At which biaxial strain in the (001) plane does LaAlGe (I4_1md) reach a volume per atom of 23.98 Å³, within 0.06 Å³? We determine this by r2SCAN calculations with the unnamed plane-wave code. Keep in mind that calculations are possible at 0, +1.2, +2.4 and +3.6 % and at no other settings.

At 0 %, the first calculation gives 23.56 Å³. Known from physics: stretching a crystal usually gives it more volume. With the current value too low, the search moves to +1.2 % and obtains 23.97 Å³. With 23.97 Å³ at +1.2 %, the target of 23.98 Å³ is reached. In total, two runs were needed.